Which biaxial strain in the (001) plane gives BaSrTe2O6 (Pm) a mean nearest-neighbour distance of 2.057 Å, within 0.001 Å? Runs with SevenNet-l3i5+D3(BJ) in SevenNet settle the question. Calculations are available only at the following settings: 0, +1, +2 and +3 %.

The run at 0 % comes first and gives 2.055 Å. The result is too low, and because stretching a crystal usually moves its atoms apart, the next setting is +2 %. It yields 2.065 Å.

The runs at 0 % and +2 % lie on either side of the target. At +1 %, in between, the value is 2.060 Å. The target of 2.057 Å falls between the results for 0 % and +1 %, which are neighbours among the available settings. Neither result is within the tolerance, so the search ends without a match. The nearest value, 2.055 Å, comes from 0 %, and linear interpolation places the target at about +0.4 %.